So for FeGe2 (I4/mcm), we're looking for the biaxial strain in the (110) plane where the strain normal to the plane comes out at 0.492 %, within 0.100 %. The runs are PBEsol, done in GPAW. We can't pick any setting we like. We can run at -2, -1, +1 and +2 %, and only there.

Start with -2 %. It comes out at 1.124 %. Right now we are too high. Here is the physics: a crystal that is stretched in a plane usually gets thinner across it. That points to -1 %. The result is 0.558 %. That is inside the tolerance. We end the search after two runs.